Among films that contain magnesium: finding a crystal with a given ionisation energy

The task was to find a crystal with an ionisation energy of 7.995 eV, within 0.050 eV, among 9 films that contain magnesium. Calculations used PBEsol+D3(BJ) in GPAW, one crystal after another. The crystal structures had been relaxed with r2SCAN before these calculations.

We started from earlier results. The table gives the band gap for each candidate.

```
candidate         crystal structure    film  band gap (eV)
MgZnSe2(10-10)                 R-3m   7.7 Å            0.5
MgBeSe2(11-20)                 P3m1  11.6 Å            2.9
Mg2Ge(111)             antifluorite   7.4 Å            0.6
Mg2Zn4Te3S3(010)                 Cm   6.2 Å            2.4
MgTe(110)                 rock salt  16.7 Å            0.4
MgHg2Te2S(11-20)               P3m1   4.5 Å            1.8
MgZnO2(001)                I4_1/amd  10.6 Å            1.4
NaMgF3(001)                    Pnma  10.7 Å            6.0
MgHg2S3(11-20)                 P3m1   6.2 Å            1.4
```

The choice followed earlier results for films that contain magnesium. In these, the ionisation energy was mostly higher where the band gap was larger.

The first candidate was MgBeSe2(11-20). Its ionisation energy came out as 5.822 eV. This was too low. We picked NaMgF3(001), with a larger band gap of 6.0 eV. The result was 7.990 eV. The crystal matched the target. We stopped here.